# Screening crystals that contain hydrogen by band gap

Among 8 crystals that contain hydrogen, we search for a band gap of 2.99 eV, with a tolerance of 0.10 eV. The band gap is calculated for one candidate after another, with DD-r2SCANH in VASP. The relaxation of the structures was done beforehand, with HSE06+D3. The following table lists the mean atomic mass of the candidates, which is already known.

| candidate | mean atomic mass (u) |
|---|---|
| H5C5SN3 (P-1) | 10 |
| H4SeCN2 (P2_12_12) | 15 |
| H5C5N3O (P-1) | 9 |
| H2C7S6 (P-1) | 19 |
| H4C9N2O (C2/m) | 10 |
| H4SeCN2 (Pmc2_1) | 15 |
| SnH9C3Cl (P2_1/m) | 14 |
| TeH5C5N3 (P-1) | 17 |

Among crystals that contain hydrogen, a higher mean atomic mass mostly goes with a smaller band gap. This is known from earlier results. It guided my choice.

The search begins with H4SeCN2 (P2_12_12). Its band gap is 5.42 eV.

This is too high. So we pick a crystal with a higher mean atomic mass: H2C7S6, with 19 u. It gives 2.96 eV.

This is within the tolerance. So this crystal is the one, found after two runs.